### Solution: picking one of the crystals that contain oxygen with a set density

Sought is a crystal among 12 crystals that contain oxygen whose density lies within 0.09 g/cm³ of 4.26 g/cm³. Calculations use MACE-MPA-0 in MACE 0.3.16, one candidate after another.

Already available for every candidate is its mean atomic mass:

| candidate | mean atomic mass (u) |
|---|---|
| ScIn3O6 (R3) | 48.5 |
| Au2SeO2 (I4/mmm) | 101.0 |
| Ca3BiPO7 (I4mm) | 39.3 |
| NbAsO4 (P-1) | 38.6 |
| Mg4TeO7 (F-43m) | 28.1 |
| Zn6CuO7 (Imm2) | 40.6 |
| LaYTaNbO8 (P2) | 52.5 |
| NaLa3Au2O6 (C2/m) | 77.5 |
| La4CuPdO8 (C2/m) | 61.0 |
| Ba2SrTi3O9 (P4/mmm) | 43.3 |
| Si2GeSnO8 (Pm) | 31.3 |
| NiCu5O8 (R-3m) | 36.0 |

Since earlier results for crystals that contain oxygen mostly pair a higher mean atomic mass with a higher density, this trend directs the search.

1. Starting with LaYTaNbO8, the result is 6.50 g/cm³.
2. To bring the value down, Si2GeSnO8 is taken next, since its mean atomic mass is lower (31.3 u). The result is 5.44 g/cm³.
3. Above the target: a lower mean atomic mass is needed, and Mg4TeO7, at 28.1 u, gives 3.41 g/cm³.

Based on the results so far and the search rule, the mean atomic mass of the wanted crystal should lie between 28.1 u and 31.3 u. None of the untried candidates has a value there, so the search stops without a result. The closest value, 3.41 g/cm³, belongs to Mg4TeO7.